Reaching a wanted lattice parameter b in Ta4Co6CuRh (Cm) by adjusting the pressure

For Ta4Co6CuRh (Cm), we look for the pressure that brings the lattice parameter b to 4.762 Å, allowing a deviation of 0.001 Å, and we do so by running PBEsol calculations in the unnamed code. The only settings at which we can run the calculation are 0, 1.5, 3 and 4.5 GPa.

The first run, at 3 GPa, gives 4.744 Å. So far the result is too low. Physics tells us that pressure usually shortens the lattice parameters, and following that hint we move to 0 GPa, where the value comes out at 4.761 Å. Since this is within the tolerance of the target, the search ends at this point.